Band gap of AlBN2 (P-6m2) as a function of pressure

At which pressure does AlBN2 (P-6m2) reach a band gap of 2.149 eV, within 0.020 eV? Runs with PBE+D3(BJ) in Quantum ESPRESSO 7.5 answer this. Runs are possible only at 0, 1.5, 3 and 4.5 GPa.

Starting at 0 GPa: 2.322 eV. Too high on the first run, which already used an extreme setting. The search can only continue on the opposite side. 3 GPa gives 2.034 eV. Straight-line estimate: 1.8 GPa. Next run at 1.5 GPa, the nearest available, returns 2.161 eV. Close enough to the target of 2.149 eV. Search finished.